**Screening films that contain silicon by electron affinity**

The question: which of 9 films that contain silicon has an electron affinity of 2.008 eV, within 0.100 eV? The electron affinity is calculated with HSE06 in the unnamed plane-wave code, one candidate at a time. These calculations use structures that were relaxed with PBEsol. The following table lists the band gap of the candidates. All values come from earlier calculations.

```
candidate           crystal structure                     film  band gap (eV)
Si2Ge(11-20)                     P3m1          7.8 Å, H-capped          1.846
Sc2TiSiO7(010)                     Cm                   13.0 Å          5.644
Ti2Ni2SiGe(110)                     –   8 Å, Si at the surface          0.431
CdCu2SiTe4(100)                 I-42m                   15.2 Å          1.102
HfSiC2(11-20)                       –  10 Å, Hf at the surface          1.485
Hg5Si2Ge3S5(11-20)                  –   9 Å, Si at the surface          0.872
Mg2SiSnN4(100)                    I-4                   11.8 Å          0.580
SiO2(100)                    P4_12_12                    5.0 Å          7.605
SiC(10-10)                   wurtzite         16.0 Å, H-capped          3.450
```

For films that contain silicon, band gap and electron affinity tend to move in opposite directions. A larger band gap mostly means a smaller electron affinity. This trend steers the search.

The first candidate is Mg2SiSnN4(100). Its electron affinity comes out as 5.127 eV.

The last result is too high. So the next candidate has a larger band gap: Sc2TiSiO7(010), at 5.644 eV. It gives 1.693 eV.

The result is too low. SiC(10-10) has a smaller band gap, namely 3.450 eV. It comes out at 2.075 eV.

This crystal is the one sought. The search took three runs.